Target: a maximum zone-centre phonon frequency without LO shift of 993.0 cm⁻¹ within 20.0 cm⁻¹, among 11 crystals that contain boron. Each candidate is calculated in turn with PBEsol in VASP 6.6.1. Earlier calculations give the volume per atom of each candidate:

| candidate | volume per atom (Å³) |
|---|---|
| Pb3BPO3 (P6_3/mmc) | 17.78 |
| In2BSb3 (I-4m2) | 28.39 |
| TaBO4 (I4_1/amd) | 8.86 |
| LaRh3B (Pm-3m) | 15.07 |
| BPC2 (Pmm2) | 8.23 |
| CuBSe2 (I-42d) | 16.61 |
| GaBN2 (P-4m2) | 8.36 |
| WB4 (Immm) | 8.47 |
| AlBAsN (P3m1) | 12.36 |
| AlB3As4 (P-43m) | 15.89 |
| Al3BAs2P2 (Pm) | 19.08 |

Previous results for crystals that contain boron mostly pair a larger volume per atom with a lower maximum zone-centre phonon frequency without LO shift, and candidates are chosen accordingly.

1. First candidate: AlB3As4, 633.3 cm⁻¹.
2. Below the target, so a smaller volume per atom is tried next. BPC2, at 8.23 Å³, gives 1025.5 cm⁻¹.
3. By a straight line through the last two results, the target lies near a volume per atom of 8.86 Å³. TaBO4, at 8.86 Å³, comes nearest and gives 987.0 cm⁻¹.

Match found after three runs: this crystal meets 993.0 cm⁻¹ within tolerance.